### Density of Sr2TaFeO6 (P4/mmm) as a function of biaxial strain in the (001) plane

The aim is to establish the biaxial strain in the (001) plane for which the density of Sr2TaFeO6 (P4/mmm) lies within 0.01 g/cm³ of 6.69 g/cm³. To this end, runs at several settings were made with PBEsol in Quantum ESPRESSO 7.5. The available settings are restricted to 0, +1, +2 and +3 %, and no intermediate values can be computed.

The search begins at +3 %, where the value obtained is 6.61 g/cm³. The next run uses +1 % and gives 6.77 g/cm³. This setting was chosen because the value so far was too low, and stretching a crystal usually lowers its density. Drawing a straight line through the two most recent results, one expects the target at roughly +2.0 %. At +2 %, the nearest setting to this, the value is 6.69 g/cm³. This value lies within the tolerance, so no further runs are needed.